We want to find the biaxial strain in the (110) plane at which ZnO (zinc blende) has a volume per atom of 11.63 Å³, give or take 0.01 Å³. To find it, we run Tersoff in LAMMPS. Runs exist for -4.5, -3, -1.5 and 0 %. Those are the only settings we can pick from.

The first run, at 0 %, gives 11.79 Å³. The current value is too high. It is known that stretching a crystal usually gives it more volume. Following that, the next setting is -1.5 %, with a result of 11.72 Å³. A straight line through the last two results hits the target at roughly -3.4 %. The nearest setting to that is -3 %, which gives 11.63 Å³. That meets the target of 11.63 Å³ within the tolerance. The search took three runs in total.